# Finding the thickness of a film with (100) faces that gives MgGeN2 (Pna2_1) a chosen surface energy

At which thickness of a film with (100) faces does the surface energy of MgGeN2 (Pna2_1) reach 1.962 J/m²? We allow a tolerance of 0.001 J/m² and find the answer with LDA calculations in GPAW. Before we look for an answer, keep in mind that calculations can only be run at a fixed set of settings, namely 5.5, 8.2, 10.9 and 13.7 Å.

Our first calculation is at 13.7 Å, and the result is 1.965 J/m².

With 8.2 Å, the next run gives 1.945 J/m². We chose this setting because the first run, made at one end of the range, gave a value that was too high, which leaves only the settings on one side.

Since the target is between what we found at 8.2 Å and at 13.7 Å, we next run at 10.9 Å, which sits between these settings. The result is 1.962 J/m².

We have reached 1.962 J/m² within the tolerance, and the search ends here.

Here is a summary of each run in this example, in the same order as they were carried out.

```
thickness (Å)  surface energy (J/m²)
13.7                           1.965
8.2                            1.945
10.9                           1.962
```